At which biaxial strain in the (0001) plane does the mean nearest-neighbour distance of WMoTe2Se2 (P-6m2) reach 2.6226 Å, within 0.0010 Å? Calculations with r2SCAN+D3(BJ) in GPAW answer this. Results can be obtained at -0.75, 0, +0.75 and +1.5 % only.

The search begins at 0 %, which gives 2.6244 Å. So far the value is too high. It is known that stretching a crystal usually moves its atoms apart. This points to −0.75 % as the next setting. The result is 2.6195 Å. The search ends without a match. Between the neighbouring settings −0.75 % and 0 %, the results bracket 2.6226 Å. Neither is close enough. The best is 0 %, with 2.6244 Å. A straight line puts the target at about −0.28 %.